### Searching crystals of space group P2_1/m for a target band gap

The question here is which of 16 crystals of space group P2_1/m has a band gap of 5.563 eV, within 0.200 eV, with the band gap calculated for one candidate at a time at the PBE level in GPAW. The crystal structures used here had previously been relaxed with PBEsol.

Listed below is the known mean atomic mass of each candidate crystal.

```
candidate   mean atomic mass (u)
WMoO6                       47.0
Hf2SiSn                    125.9
Ti2NiPtSi2                  67.6
KClO3                       24.5
NiPtGe2                     99.8
NiPdGe2                     77.6
PdPtTe2                    139.2
RbSO2F                      33.7
Si2GeN4                     26.4
ZrHfSe4                     97.6
CuAg2Sn                     99.5
HfSiO4                      45.1
BaHfAl2O6                   46.6
BaZrAl2O6                   37.9
MgGe3O4                     38.3
VCo2PtSi2                   70.0
```

The choice of candidates was guided by earlier results for crystals of space group P2_1/m, in which a higher mean atomic mass is mostly accompanied by a smaller band gap.

The first candidate is Si2GeN4, whose band gap comes out as 3.725 eV. Since the target is undershot, the next candidate is KClO3, whose mean atomic mass is lower at 24.5 u, and it returns 5.541 eV. The crystal thus satisfies the requirement, and the search concluded after two runs.